# Search over biaxial strain in the (001) plane for a wanted volume per atom of FeNi3 (Cu3Au type)

At which biaxial strain in the (001) plane does the volume per atom of FeNi3 (Cu3Au type) reach 10.96 Å³ within 0.02 Å³? Determined by calculations with r2SCAN in the unnamed code. Calculations can be run at -1.2, 0, +1.2 and +2.4 % and at no other settings.

At 0 %: 10.85 Å³.

The value so far is too low. Since stretching a crystal usually gives it more volume, the next setting is +2.4 %, which gives 11.07 Å³.

By a straight line through the last two runs, the target lies at about +1.2 %. Run at +1.2 %, the nearest available: 10.96 Å³.

The search is complete after three runs, as this result lies within tolerance.

Runs in chronological order:

| strain (%) | volume per atom (Å³) |
|---|---|
| 0 | 10.85 |
| 2.4 | 11.07 |
| 1.2 | 10.96 |